The aim is to find the biaxial strain in the (0001) plane at which GaAlN2 (P3m1) has a minimum direct gap of 4.29 eV, within 0.02 eV. Each run is an HSE06@PBE calculation in GPAW. Relaxation of the structures was done earlier, using PBEsol. Only -2, -1, 0, +1 and +2 % are possible as settings for the runs.

The search starts at 0 %. The result is 4.22 eV. That is too low. One run does not show which way to go, so a second run is made at −2 %. It gives 4.32 eV. A linear estimate from the last two runs points to about −1.4 %. The closest setting on offer is −1 %. It gives 4.28 eV. That lies within the tolerance around the target of 4.29 eV. The search stops here.